**Finding the biaxial strain in the (0001) plane that gives NbN (WC type) the maximum zone-centre phonon frequency without LO shift we want**

At which biaxial strain in the (0001) plane does NbN (WC type) reach a maximum zone-centre phonon frequency without LO shift of 520.6 cm⁻¹, within 2.0 cm⁻¹? We answer that by running optB88-vdW calculations in SIESTA 5.4.2. We can only run it at -1, 0, +1 and +2 %, so those are the settings to pick from.

Starting at 0 %, we get 537.2 cm⁻¹. The value is above the target, but one run doesn't tell us which way to move. At +2 % we get 503.1 cm⁻¹. The linear estimate from the last two runs puts the target at about +1.0 %. At +1 %, the nearest option, we get 521.6 cm⁻¹. This result meets the target within the tolerance, and with three runs made, we're finished.

Here is the whole sequence of runs, first to last.

| strain (%) | max. phonon at Γ, no LO shift (cm⁻¹) |
|---|---|
| 0 | 537.2 |
| 2 | 503.1 |
| 1 | 521.6 |